**Finding the pressure at which CdSiAs2 (P3m1) reaches a target density**

Using Quantum ESPRESSO with LDA, we search for the pressure that gives CdSiAs2 (P3m1) a density of 5.24 g/cm³, accepting any result within 0.01 g/cm³ of this value. The setup permits computations at 0, 1, 2 and 3 GPa, and no further settings are included in the series.

At 0 GPa, the starting point of the search, the result is 5.09 g/cm³. As the current result is too low and pressure raises the density, the search continues on the side this indicates, with 2 GPa. That run gives 5.25 g/cm³.

The result therefore agrees with the target of 5.24 g/cm³ within the tolerance, and no further runs are needed. If the runs are interpolated, the setting at which the value is exactly 5.24 g/cm³ comes to about 1.88 GPa.